The question here is at which biaxial strain in the (001) plane the mean nearest-neighbour distance of MnPbO4 (Cmmm) reaches 1.9606 Å, within 0.0010 Å. I answered it with MACE-MPA-0 calculations in MACE. Keep in mind that we can run it at -3.6, -2.4, -1.2 and 0 %, and at no other setting.

I started at 0 %, which gave 1.9786 Å. The value so far is too high. Since stretching a crystal usually moves its atoms apart, the next setting belongs on the side that corrects this, so I tried −2.4 %, which gives 1.9635 Å. The direction was right, but the step was too small. The next run, at −3.6 %, gave 1.9574 Å. The closest result comes from −2.4 %, at 1.9635 Å, and it still lies outside the tolerance. The target of 1.9606 Å sits between the results for −3.6 % and −2.4 %, two neighbouring settings, and a straight line between those results would reach it at about −3.0 %.